# Biaxial strain in the (110) plane as a means of setting the maximum zone-centre phonon frequency without LO shift of ZrSiO4 (F-43m)

Using SevenNet 0.13.0 with SevenNet-0, we determine the biaxial strain in the (110) plane at which the maximum zone-centre phonon frequency without LO shift of ZrSiO4 (F-43m) comes to 1057 cm⁻¹, allowing a tolerance of 1 cm⁻¹. Runs are limited to -1.5, -1, -0.5 and 0 %, and no intermediate settings are available.

The initial calculation at 0 % yields 1044 cm⁻¹. A value that is too low at the outermost setting leaves only one direction for the search. The next run therefore used -1 %, and the value obtained was 1053 cm⁻¹. From the last two runs, a linear estimate puts the target at roughly -1.44 %. The run at -1.5 %, the nearest available setting, gives 1057 cm⁻¹. With this, the target of 1057 cm⁻¹ is met within the tolerance, and the search stops here.